## A search over strain along [11-20] under uniaxial stress for a target volume per atom of InSe (P-6m2)

This section searches for the strain along [11-20] under uniaxial stress that brings the volume per atom of InSe (P-6m2) to 30.79 Å³, within 0.01 Å³. All runs use rVV10 in the unnamed plane-wave code. We can only run the calculations at 0, +0.5, +1 and +1.5 %.

We start at 0 % and obtain 30.66 Å³.
The current value is too low, and stretching a crystal usually gives it more volume. The next setting is therefore +0.5 %. It returns 30.73 Å³.
A linear estimate from the last two points puts the target at about +0.93 %. The closest setting available is +1 %, and it yields 30.79 Å³.
This meets the target of 30.79 Å³ within the tolerance, and the search finishes after three runs.

Here are all the runs described above, listed from first to last:

| strain (%) | volume per atom (Å³) |
|---|---|
| 0 | 30.66 |
| 0.5 | 30.73 |
| 1 | 30.79 |